The search covers 13 crystals that contain zirconium. Goal: a density of 5.482 g/cm³, within 0.100 g/cm³. Each candidate is run separately with WC in SIESTA.

Already at hand is the mean atomic mass of every candidate:

| candidate | structure | mean atomic mass (u) |
|---|---|---|
| ZrWTe8 | P422 | 129.59 |
| ZrCu | CsCl type | 77.39 |
| Zr2HfN3 | P-3m1 | 67.16 |
| ZrMoP2 | Imm2 | 62.28 |
| ZrMo2N3 | Immm | 54.19 |
| MgZrN2 | R-3m | 35.89 |
| Zr2SiGeO8 | I-4 | 34.26 |
| BaZr2SnO6 | Pmm2 | 53.45 |
| ZrGe2SnO6 | P4/mmm | 45.12 |
| Ba2ZrTe4 | I4/mmm | 125.18 |
| ZrSe2 | Pca2_1 | 83.06 |
| ZrTiPd2Si4 | Pm | 58.03 |
| Li2ZrF6 | P-31m | 24.34 |

The choice rests on earlier results for crystals that contain zirconium. There, the density is mostly higher where the mean atomic mass is higher.

To begin, Zr2HfN3 was calculated. It gives 9.476 g/cm³. To bring the value down, the next candidate has a lower mean atomic mass: Li2ZrF6 (24.34 u). It returns 3.617 g/cm³. The last two points suggest, on a straight line, a mean atomic mass of about 37.97 u. With 35.89 u, MgZrN2 is the closest remaining choice, giving 5.195 g/cm³. Too low. A crystal with a higher mean atomic mass comes next: ZrGe2SnO6, at 45.12 u. It gives 5.559 g/cm³. With this result, the crystal sought is identified.